**Pressure and the change in volume per atom of K2TeBrF6 (Fm-3m)**

This section determines the pressure at which the change in volume per atom of K2TeBrF6 (Fm-3m) reaches -11.9 %, within 0.4 %. The question is answered by calculations with PBEsol in Quantum ESPRESSO. Calculations can be performed only at the following settings: 1, 2, 3 and 4 GPa.

At 4 GPa, the first run produces a value of -14.1 %.

Because the initial run employed an extreme setting and its result fell short of the target, the search can continue in one direction only. The setting 2 GPa is taken next and yields -8.9 %.

A straight line fitted to the last two values meets the target at approximately 3.2 GPa. The run at 3 GPa, the setting closest to this estimate, returns -11.8 %.

This value lies within the tolerance, and the search concludes.

All of the runs are collected below, in the sequence in which they were made.

```
pressure (GPa)  change in volume (%)
4                              -14.1
2                               -8.9
3                              -11.8
```